The search looked for a Debye temperature of 1259.22 K, within 20.00 K, among 12 crystals of space group P3m1. Each candidate was calculated in turn in VASP at the r2SCAN level. The following table lists the volume per atom of every candidate, as obtained in earlier calculations.

```
candidate  volume per atom (Å³)
Mg2HgSeS2                24.840
AlAgS2                   18.291
B2PN                      8.785
Cd2HgS3                  25.723
GaIn2As3                 26.594
Al2SbAs                  26.112
AlIn2AsP2                24.733
Ga2InAs3                 24.645
MgSnPbS3                 22.977
AlGaBi2                  32.413
YScAlN3                  11.422
Al2PN                    14.943
```

Earlier results for crystals of space group P3m1 showed that those with a larger volume per atom mostly had a lower Debye temperature, and this guided the choice of candidates.

Cd2HgS3 was calculated first. Its Debye temperature was 194.01 K. To raise the value, B2PN was calculated next, its volume per atom being 8.785 Å³ and thus smaller. The result was 1255.07 K. This crystal matched the target of 1259.22 K, and the search was ended after two runs.